**The share of In replaced by Pd at which In2Au (antifluorite) reaches the lattice parameter a I was after**

At which share of In replaced by Pd does the lattice parameter a of In2Au (antifluorite) come to 6.3004 Å, within 0.0300 Å? I tried to answer this with SevenNet-0 calculations in SevenNet. I could only run the calculations at 0, 12.5, 50, 87.5 and 100 %, so the answer has to come from those settings.

My first run, at 12.5 %, gives 6.6002 Å. Since the value is too high and one run cannot show the direction, I added a run at 87.5 %. It gives 6.2311 Å. Since 12.5 % and 87.5 % bracket the target, the next run is at 50 %, in between. It gives 6.3699 Å. So the target of 6.3004 Å cannot be hit with the settings on offer. It lies between the results for the neighbours 50 % and 87.5 %, neither within the tolerance. The best of the two is 87.5 %, with 6.2311 Å. If the value changed in a straight line between them, it would reach the target at about 69 %.

I have gathered all of these runs in the table that follows, listed in the order I ran them.

```
share replaced (%)   a (Å)
12.5                6.6002
87.5                6.2311
50                  6.3699
```